Density across crystals that contain gold: progress toward a match

Our aim was to identify, among 15 crystals that contain gold, a crystal with a density of 10.02 g/cm³ to within 0.40 g/cm³. Each candidate's density was calculated in turn with PET-OMAD-S in UPET.

We started from the known mean atomic mass of all candidates, given in the table below.

| candidate | structure | mean atomic mass (u) |
|---|---|---|
| In4AgAu2Sn3 | Amm2 | 131.72 |
| Au8S | F-43m | 178.65 |
| K5AuP2 | P6_3/mmc | 56.80 |
| LiAu2P2 | I4/mmm | 92.57 |
| ZnAu3 | Cu3Au type | 164.07 |
| CuAu2 | P6_3/mmc | 152.50 |
| AuAsO2 | R-3m | 75.97 |
| AgAu3Pd2 | C2/m | 151.94 |
| CuAu3 | P4/mmm | 163.61 |
| YAuSn | P6_3mc | 134.86 |
| Ca2AgAu | Heusler | 96.25 |
| InAuPdSb | P3m1 | 134.99 |
| AuPdSn | I4/mmm | 140.70 |
| InAu4Sn | R3 | 170.23 |
| InCuAu | half-Heusler | 125.11 |

Since earlier work on crystals that contain gold found that a higher mean atomic mass usually accompanies a higher density, the candidates were chosen with this in mind. Our starting point was K5AuP2, for which the calculation gave 2.98 g/cm³. This is too low, so we turned next to a crystal with a higher mean atomic mass, namely In4AgAu2Sn3, whose mean atomic mass is 131.72 u. It gave 9.60 g/cm³. Drawing a straight line through the two most recent results points to a mean atomic mass of roughly 136.47 u. Among the candidates left, InAuPdSb lies closest, at 134.99 u, and its calculation returned 10.68 g/cm³. That was higher than wanted, so the search continued with YAuSn, which has a lower mean atomic mass at 134.86 u. Its result was 9.85 g/cm³. That matches the target of 10.02 g/cm³, and the search was complete.